Finding the biaxial strain in the (001) plane that sets the density of Li6WSiTe8 (P-42m)

Goal: the biaxial strain in the (001) plane where Li6WSiTe8 (P-42m)'s density comes to 3.63 g/cm³, within 0.01 g/cm³. Calculations are done with PBE in the unnamed code. The available settings are -1.6, -0.8, 0, +0.8 and +1.6 %, and no others.

Start at −0.8 %. The result is 3.67 g/cm³. At this point the value is too high. The next setting follows from a known fact: stretching a crystal usually lowers its density. So we take 0 %. This gives 3.62 g/cm³. This is within the tolerance of the target value. We stop here after two runs.